## Selection of crystals of space group I-42d by density

Among 12 crystals of space group I-42d, one with a density of 3.285 g/cm³, within 0.100 g/cm³, was sought. Candidates were calculated one after another with PET-OMat-S+D3(BJ), using UPET. For all candidates, the mean atomic mass was known beforehand:

| candidate | mean atomic mass (u) |
|---|---|
| Ti2GaPt2Sb | 112.90 |
| AlAgS2 | 49.74 |
| Cd2TeSe | 107.85 |
| NaInSe2 | 73.94 |
| MgSiAs2 | 50.56 |
| LiAlS2 | 24.51 |
| LiInSe2 | 69.93 |
| TiS2 | 37.33 |
| MgGeAs2 | 61.69 |
| SiS2 | 30.74 |
| In2AsP | 83.88 |
| MgSnAs2 | 73.21 |

The choice of candidates followed earlier results for crystals of space group I-42d, in which a higher mean atomic mass mostly came with a higher density. MgSnAs2 was calculated first. Its density was 4.426 g/cm³. A candidate with a lower mean atomic mass was needed because the result was too high. MgGeAs2, with 61.69 u, gave 4.168 g/cm³. Taking a linear estimate through the two latest results, the target corresponded to a mean atomic mass of about 22.26 u. LiAlS2 came nearest with 24.51 u and gave 2.126 g/cm³. A linear estimate from the last two results placed the target near a mean atomic mass of 45.61 u. The closest candidate left was AlAgS2, with 49.74 u, which gave 3.971 g/cm³. Drawing a straight line through the previous two results pointed to a mean atomic mass of about 40.36 u. Among those left, TiS2 (37.33 u) was closest. Its result was 2.648 g/cm³. After five runs, the search ended without a match. The results so far and the rule that guided the search placed the mean atomic mass of the wanted crystal between 37.33 u and 49.74 u, but none of the untried candidates fell in that range. The closest result was that of TiS2, at 2.648 g/cm³.